There are 10 crystals that contain indium to choose from. The target is an effective electron mass of 0.099 mₑ, with a tolerance of 0.005 mₑ. The candidates are calculated one after another with LAK in VASP. We begin with known values. The following table gives the band gap of each candidate from earlier calculations.

```
candidate,structure,band gap (eV)
Ga3InP4,P-43m,1.9
Ga2InB2As5,I-4m2,0.6
InP,wurtzite,1.4
ScInN2,P3m1,2.0
AlIn3N4,P-43m,1.0
In4SbAsP2,P-42m,0.3
In2O3,R-3c,1.9
Al2GaInO6,R3,4.1
Al2Ga3InN6,P31m,2.8
Al2In3BN6,P3m1,1.2
```

The choice of candidate follows earlier results. For crystals that contain indium, the band gap and the effective electron mass mostly rise together. First, ScInN2 is calculated. The result is 0.232 mₑ. The value lies above the target. A crystal with a smaller band gap is therefore next. This is Ga2InB2As5, at 0.6 eV. The result is 0.096 mₑ. The result lies within the tolerance. This crystal is the answer, found after two runs.